The target for Y2Sc2GaN5 (I4/mmm) is a volume per atom of 12.85 Å³, within 0.01 Å³. The setting to find is the strain along [100] under uniaxial stress, and LAK calculations in VASP 6.6.1 are used for it. Keep in mind that runs are restricted to -0.5, 0, +0.5 and +1 %.

We start at 0 % and get 12.89 Å³. So far the result is too high. We know that stretching a crystal usually gives it more volume. That points to −0.5 %, which gives 12.85 Å³. That is within the tolerance, so the search stops here.